Among 9 crystals of space group Fm-3m, the aim is one with a formation energy of -1.31 eV/atom, within 0.10 eV/atom. Candidates are calculated one after another with PBEsol in VASP.

Below is the mean nearest-neighbour distance of each candidate, taken from earlier calculations.

| candidate | mean nearest-neighbour distance (Å) |
|---|---|
| Ir7Sb | 2.75 |
| Sr2CaMoO6 | 2.14 |
| K2AuSbCl6 | 2.83 |
| La2CrNiO6 | 2.05 |
| NbHg6 | 3.03 |
| La2TiPtS6 | 2.53 |
| GaRu3 | 2.61 |
| Sr2HfGeO6 | 2.09 |
| Cs2InAgBr6 | 2.93 |

For crystals of space group Fm-3m, earlier results show a higher formation energy mostly in those with a larger mean nearest-neighbour distance. The search follows this.

First candidate: La2CrNiO6, giving -2.55 eV/atom.

That is too low, so the next candidate has a larger mean nearest-neighbour distance: GaRu3, at 2.61 Å. It gives 0.13 eV/atom.

Since the value is too high, the next choice is Sr2CaMoO6, whose mean nearest-neighbour distance is smaller at 2.14 Å. The result is -2.73 eV/atom.

The value is too low, so a larger mean nearest-neighbour distance is needed. La2TiPtS6, at 2.53 Å, gives -1.26 eV/atom.

This crystal is the one being sought, so the search ends after four runs.